The task is to find which of 10 crystals that contain copper has a mean nearest-neighbour distance of 2.56 Å, within 0.01 Å. For this, the mean nearest-neighbour distance of one candidate after another is calculated with LDA, using SIESTA. The following table lists the mean atomic mass of each candidate, which is already known.

| candidate | structure | mean atomic mass (u) |
|---|---|---|
| SrCu2As2 | P-3m1 | 72.9 |
| GaCu2Ir | Heusler | 97.3 |
| CuPt | CsCl type | 129.3 |
| Al6CoCu4Rh | P2/m | 48.2 |
| Al4CuRu | I422 | 45.4 |
| Al3NiCuRu | Cmcm | 50.7 |
| Cu5AuBr6 | P3m1 | 82.8 |
| CuPd2Sb | P3m1 | 99.5 |
| NiCu2Ag | P-3m1 | 73.4 |
| Cu2Pt | Immm | 107.4 |

From earlier results it is known that, for crystals that contain copper, the mean nearest-neighbour distance is mostly larger when the mean atomic mass is higher. This rule, which is limited to crystals that contain copper, is followed here.

The first candidate is NiCu2Ag, for which a mean nearest-neighbour distance of 2.47 Å is obtained. This result is too low, so a crystal with a higher mean atomic mass is chosen next: Cu2Pt, whose mean atomic mass is 107.4 u. It gives 2.56 Å. Since the result is close enough to the target, 2.56 Å, this crystal is taken as the answer.